**A wanted band gap among crystals that contain titanium**

Among 10 crystals that contain titanium, the one with a band gap of 2.517 eV, within 0.100 eV, is sought. The band gap is calculated for one candidate at a time, with PBEsol in ABINIT. Values of formation energy from earlier calculations are available for all candidates. They are shown here.

| candidate | structure | formation energy (eV/atom) |
|---|---|---|
| ZrTiPb2O6 | Fm-3m | -2.4344 |
| Hf2TiPb3O9 | P3m1 | -2.5255 |
| Ti2SnPb3O9 | P4mm | -2.0545 |
| Ti3Mo2N5 | I4/mmm | -1.3140 |
| ZrTiAs2 | P3m1 | -1.0983 |
| TiO2 | P2_1/c | -3.1292 |
| HfTiO4 | P2_1 | -3.3544 |
| Ti2CN | Pmmm | -1.4783 |
| TiV2Si6 | C222 | -0.6175 |
| Ti4Nb4C5 | Cm | -0.7193 |

For crystals that contain titanium, earlier results indicate that a higher formation energy mostly goes with a smaller band gap. The candidates are chosen with this in mind. A first calculation is made for Ti3Mo2N5. It gives 0.000 eV. The value is too low. The next candidate, HfTiO4, has a lower formation energy (-3.3544 eV/atom). For it, 2.526 eV is obtained. This crystal meets the requirement. The search is finished after two runs.